Which of these 10 crystals that contain indium has an elastic constant C44 of 22.85 GPa, within 3.00 GPa? We'll check them one by one, using SevenNet-l3i5 in SevenNet 0.13.0. First, the formation energy of each candidate. These come from earlier calculations.

| candidate | structure | formation energy (eV/atom) |
|---|---|---|
| Mg3GaInO6 | R3m | -2.2394 |
| AlInCu2Te4 | I-4 | -0.3187 |
| In5Sb4As | R3m | -0.1283 |
| Y2ScInN4 | R3m | -1.2656 |
| AlInSbN | R3m | 0.0068 |
| LuAlIn2O6 | R3 | -2.3956 |
| In5SbAs3P | R3m | -0.1906 |
| ScAl2InO6 | R3 | -2.6917 |
| YScIn2N4 | I4/mmm | -0.7350 |
| In2CO | R-3m | 0.0167 |

Earlier results for crystals that contain indium show a pattern. Those with a higher formation energy mostly have a lower elastic constant C44. We use that to pick the next candidate.

The first run is AlInCu2Te4, and it gives 26.83 GPa. The value is too high, so we move to a higher formation energy. We take In5Sb4As (-0.1283 eV/atom) and get 11.82 GPa. A linear estimate from the last two results says: formation energy near -0.2682 eV/atom. The nearest candidate left is In5SbAs3P, with -0.1906 eV/atom. Result: 18.21 GPa. That was three runs in total. Put the results next to the search rule and we get a window for the formation energy, from -0.3187 eV/atom to -0.1906 eV/atom. None of the untried crystals fits in that window. The nearest value we saw was for AlInCu2Te4: 26.83 GPa.